Tuning the band gap of HgPbSe2 (P-4m2) by biaxial strain in the (110) plane

For HgPbSe2 (P-4m2), the biaxial strain in the (110) plane giving a band gap of 4.595 eV, within 0.008 eV, is located through M11 calculations in VASP 6.6.1. Crystal structures were relaxed beforehand with HSE06. Permitted settings for the runs are 0, +1, +2 and +3 %. Intermediate values are not available.

Run 1 is at 0 %: 4.632 eV. The first run already used a setting at the end of the range, and its value came out too high. That leaves only the settings on one side of it, so the next run uses +1 %. It gives 4.590 eV. With this result inside the tolerance, the search ends. It took two runs.